Formation energy screening of crystals that contain titanium

We calculate the formation energy of 12 crystals that contain titanium one by one with rVV10 in the unnamed code until one lands within 0.100 eV/atom of −0.566 eV/atom. We have the mean atomic mass for all candidates in advance, as listed here.

| candidate | mean atomic mass (u) |
|---|---|
| Sr2HfTiO6 (Amm2) | 50 |
| Ba3ZrTi2O9 (Cmm2) | 50 |
| TiPtMo2Te8 (Pmm2) | 121 |
| Ti3ReTeS7 (P3m1) | 57 |
| TiPtSe2S2 (P2/m) | 78 |
| Ti2MoSe6 (C2/m) | 74 |
| TiFeCl6 (R3) | 40 |
| TiPt3Se4S4 (P2/m) | 90 |
| TiGeSe4 (P2/m) | 73 |
| TiNb3O8 (P2/m) | 38 |
| Ba3HfTi2O9 (Cmm2) | 55 |
| Ti3WTeSe5S2 (P3m1) | 76 |

Within crystals that contain titanium, a higher mean atomic mass mostly means a higher formation energy, as earlier results show. This trend steers the selection.

The search begins with Sr2HfTiO6. Its formation energy comes out at −3.441 eV/atom. To raise the value, we pick a crystal with a higher mean atomic mass, TiPt3Se4S4 at 90 u. It gives −0.553 eV/atom. This crystal meets the target of −0.566 eV/atom, so the search ends after two runs.